### The mean nearest-neighbour distance of HgZnTe2 (R3m) as the biaxial strain in the (11-20) plane is varied

Using VASP and PBEsol, we look for the biaxial strain in the (11-20) plane at which the calculated mean nearest-neighbour distance of HgZnTe2 (R3m) equals 2.7070 Å, allowing a deviation of 0.0020 Å. You are limited to the settings -1, 0, +1 and +2 %, and no runs can be made at values in between.

The first calculation, at 0 %, yields 2.6958 Å. Our current result is too low, and we know that stretching a crystal usually moves its atoms apart. This tells us which side of the range to search, and the next run, with +2 %, gives 2.7189 Å. A linear estimate from the last two runs puts the target at roughly +1.0 %. The nearest setting available is +1 %, which gives 2.7069 Å. Since the value now falls within the tolerance, no further runs are needed, and the search finishes after three runs.